## Zr3GeO8 (I-42m): density controlled by biaxial strain in the (001) plane

The question is which biaxial strain in the (001) plane gives Zr3GeO8 (I-42m) a density of 5.813 g/cm³, allowing 0.009 g/cm³. It is settled by PET-OMat-S+D3(BJ) calculations in UPET. Calculations are available only at the following settings: 0, +0.8, +1.6 and +2.4 %.

A first calculation at +2.4 % returns 5.756 g/cm³.
At this point the value is too low. From physics, stretching a crystal usually lowers its density, so +1.6 % comes next, with a result of 5.818 g/cm³.
That result meets the target of 5.813 g/cm³ within the tolerance, so no further runs are needed.
Interpolation between the runs places an exact 5.813 g/cm³ at roughly +1.665 %.